**Selection of a crystal by effective hole mass from crystals of space group Pc**

The target was an effective hole mass of 1.801 mₑ, within 0.100 mₑ, among 14 crystals of space group Pc. Calculations used PBEsol in VASP 6.6.1, one candidate at a time.

The band gap of each candidate was known from earlier calculations and is listed below.

| candidate | band gap (eV) |
|---|---|
| BaHg2Si2Se7 | 1.06 |
| Zn2SiGeAs4 | 0.56 |
| Li2GeSnN2O2 | 2.23 |
| ZnCd3Se4 | 0.61 |
| HgSe2C2 | 1.80 |
| Al4As3P | 1.30 |
| Li2AlGaSe4 | 2.33 |
| AlGaInAs3 | 0.46 |
| Ga4As3P | 0.72 |
| NaIn2AgSe4 | 0.37 |
| BaHg2Si2S7 | 1.86 |
| Zn2GeSnN4 | 0.78 |
| Nb2AsPO8 | 2.33 |
| BeAg2SiO4 | 0.95 |

Earlier results for crystals of space group Pc showed that those with a larger band gap mostly had a larger effective hole mass. This trend guided the choice of candidates.

For ZnCd3Se4, the first candidate, the result was 0.177 mₑ.

Since the value fell short of the target, BaHg2Si2S7 was chosen for its larger band gap of 1.86 eV. Its result was 1.790 mₑ.

The match was found here, after two runs.